Control of the volume per atom of TeSe5 (C2) by way of the biaxial strain in the (010) plane

The aim is to find the biaxial strain in the (010) plane at which TeSe5 (C2) has a volume per atom of 25.496 Å³, to within 0.020 Å³. Each run uses PBEsol in VASP. Calculations are available only at 0, +0.5, +1 and +1.5 %.

Run one is made at 0 % and gives 25.372 Å³.
So far the result is too low. It is known that stretching a crystal usually gives it more volume. The search therefore moves to +0.5 %, which gives 25.499 Å³.
The search ends here, after two runs. The result is within the tolerance.